I looked for a crystal among 14 crystals that contain aluminium with an effective electron mass of 0.38 mₑ, within 0.02 mₑ, calculating the effective electron mass for one candidate at a time with GLLB-SC in GPAW. The crystal structures had been relaxed with r2SCAN before these calculations.

For reference, the candidates and their band gap, known from earlier calculations, are:

\begin{tabular}{lr}
\hline
candidate & band gap (eV) \\
\hline
AlGa3O6 (R3) & 5.762 \\
GaAlP2 (R3m) & 2.644 \\
ScAlGaInAs4 (Pm) & 1.214 \\
Y2Sc3Al3N8 (Cm) & 2.420 \\
Al2CdSe4 (I-4) & 3.627 \\
AlPO4 (I-4) & 10.383 \\
AlIn3N4 (C2/m) & 1.391 \\
Al2BN3 (P6\_3mc) & 6.704 \\
ScAl3N4 (Cm) & 5.772 \\
Al3B5N8 (Cm) & 5.576 \\
AlGaIn2N4 (Pm) & 1.572 \\
ScAlN2 (Pca2\_1) & 3.568 \\
Al2Se3 (R3) & 2.728 \\
Al2GaN3 (C222) & 5.133 \\
\hline
\end{tabular}

Earlier results for crystals that contain aluminium show that those with a larger band gap mostly have a larger effective electron mass. I used this to guide the choice of the next candidate. The effective electron mass of Al2GaN3, the first candidate, is 0.29 mₑ. The value is below the target. Moving to a larger band gap, I calculated ScAl3N4, whose band gap is 5.772 eV, and found 0.34 mₑ. From a linear estimate based on the last two results, the target corresponds to a band gap near 6.283 eV. The closest remaining candidate is Al2BN3, with 6.704 eV. Its result is 0.37 mₑ. The search therefore ends here, with this crystal as the one sought.